Screening of crystals that contain zirconium for a chosen density of states near the Fermi level

The aim is a density of states near the Fermi level of 1.117 states/eV per atom (within 0.030 states/eV per atom) among 10 crystals that contain zirconium. PBEsol calculations in GPAW treat one candidate at a time. Previously calculated values of the mean nearest-neighbour distance for all candidates are collected in the table that follows.

| candidate | structure | mean nearest-neighbour distance (Å) |
|---|---|---|
| ZrCu | CsCl type | 2.793 |
| ZrW3Si2Ge2 | Pmm2 | 2.586 |
| Zr2TiTaSi4 | Pmmm | 2.624 |
| SrZrFe2O6 | Imm2 | 1.988 |
| ZrNbFe2 | Amm2 | 2.562 |
| ZrNi | CsCl type | 2.740 |
| ZrNb3N4 | P-6m2 | 2.192 |
| ZrTi2NbSi4 | Cmmm | 2.620 |
| Zr2CoCu | Pm | 2.627 |
| ZrTi2WSi4 | Pmmm | 2.581 |

Guided by earlier results for crystals that contain zirconium, in which a larger mean nearest-neighbour distance mostly accompanies a higher density of states near the Fermi level, the search picks candidates accordingly. Starting with ZrW3Si2Ge2 yields 0.460 states/eV per atom. Next is ZrCu, whose mean nearest-neighbour distance of 2.793 Å is larger. Its result is 1.365 states/eV per atom. Following a straight line through the last two results points to a mean nearest-neighbour distance of roughly 2.736 Å. The nearest candidate, ZrNi with 2.740 Å, gives 1.119 states/eV per atom. This identifies the crystal sought, which concludes the search.